### Finding a crystal with a set basal-plane product of resistivity and mean free path among crystals with the hcp structure

The task is to find which of 9 crystals with the hcp structure has a basal-plane product of resistivity and mean free path of 8.4 ×10⁻¹⁶ Ω m², within 0.4 ×10⁻¹⁶ Ω m². The basal-plane product of resistivity and mean free path is calculated one candidate at a time with r2SCAN in the unnamed plane-wave code.

Previous calculations provide the volume per atom of all candidates, as follows:

| candidate | volume per atom (Å³) |
|---|---|
| Ru | 13.49 |
| Na | 37.73 |
| Tc | 14.21 |
| Os | 14.01 |
| Al | 16.03 |
| Pt | 15.40 |
| Zr | 23.50 |
| Ag | 17.30 |
| Rh | 13.77 |

Earlier results for crystals with the hcp structure show that those with a larger volume per atom mostly have a larger basal-plane product of resistivity and mean free path. That gives a sensible way to choose which candidate to try. For the first run I took Rh, and the result is 4.5 ×10⁻¹⁶ Ω m². That is too low, so the next candidate should have a larger volume per atom: Ag, with a volume per atom of 17.30 Å³. It gives 8.3 ×10⁻¹⁶ Ω m². This is close enough to the target of 8.4 ×10⁻¹⁶ Ω m², so the search ends here, after two runs.